**Search among crystals that contain aluminium by mean nearest-neighbour distance**

Sought is the one among 9 crystals that contain aluminium whose mean nearest-neighbour distance equals 2.701 Å within 0.030 Å. Each candidate is calculated in turn with SevenNet-l3i5 using SevenNet. Known values of mean atomic mass for all candidates:

```
candidate          mean atomic mass (u)
AlTlCdTe4 (I-4)                  122.02
GaAlSb2 (Pmc2_1)                  85.06
Al4NiCu2Ir (Pmm2)                 60.74
LaYAl2O6 (P2_1/c)                 37.78
Al3NiN (Pm-3m)                    30.73
Al4SbAs2P (R3m)                   51.31
AlIn2Bi2P (I-4m2)                117.59
LiAl2Ag2 (P4/nmm)                 55.33
Al4CdSnO8 (C2/m)                  33.36
```

In earlier results for crystals that contain aluminium, those with a higher mean atomic mass were mostly the ones with a larger mean nearest-neighbour distance. This is used to pick the next candidate. For Al4NiCu2Ir, the first candidate, the result is 2.522 Å. Too low. Moving to a higher mean atomic mass, the next choice is GaAlSb2 (85.06 u), which yields 2.685 Å. That is close enough to 2.701 Å, so the search stops after two runs.